We look for the biaxial strain in the (0001) plane that gives Nd (hcp) a density of 8.923 g/cm³, to within 0.020 g/cm³. Each run is a PBEsol calculation in VASP 6.6.1. Only a limited set of settings is available. It consists of -3, -2, -1 and 0 %.

Run one is at 0 %. It yields 8.569 g/cm³.

Here the result is too low. It is known that stretching a crystal usually lowers its density. Following this, we try −1 %. It yields 8.692 g/cm³.

The linear estimate from the last two runs is −2.9 %. Nearest to that is −3 %, which gives 8.934 g/cm³.

That is close enough to 8.923 g/cm³. The search stops after three runs.